The question is which of 11 phosphorus-doped crystals comes within 0.040 eV of a substitution energy of 2.113 eV. Calculations with PET-OMat-S+D3(BJ) in UPET 0.3.1 check one candidate at a time.

Earlier calculations give the change in volume per atom of each candidate:

```
candidate    crystal structure                                                               defect  change in volume (%)
Zr2Hf3Se10               P-3m1                                            P-doped, cell of 45 atoms                -0.640
WMoSe2S2                  P3m1  P-doped, −1.5% biaxial strain in the (0001) plane, cell of 24 atoms                -0.357
Zn2TeSe                     P2                                            P-doped, cell of 24 atoms                -1.194
WSe2                  P6_3/mmc                                            P-doped, cell of 24 atoms                -0.868
Mo2SeS3                  P-3m1                                            P-doped, cell of 36 atoms                -0.287
WMoTeS3                   P3m1                                            P-doped, cell of 24 atoms                -1.208
Al3Ga5Se4S4               P3m1                                            P-doped, cell of 48 atoms                -0.057
Sb2S3                     C2/m                                            P-doped, cell of 30 atoms                -2.095
HfSn4Se3S7                  Cm                                            P-doped, cell of 30 atoms                -1.094
Zn2In2S5                   R3m                                            P-doped, cell of 36 atoms                 0.117
Se                      P3_121                                            P-doped, cell of 27 atoms                -2.642
```

The choice follows a trend seen in earlier results for phosphorus-doped crystals. Those with a larger change in volume per atom mostly have a higher substitution energy. We start with P-doped Zn2TeSe. Its substitution energy comes out as 1.123 eV. The value is too low. Next comes P-doped Zn2In2S5, with a larger change in volume per atom of 0.117 %, and it gives 2.098 eV. This crystal meets the target of 2.113 eV. The search ends after two runs.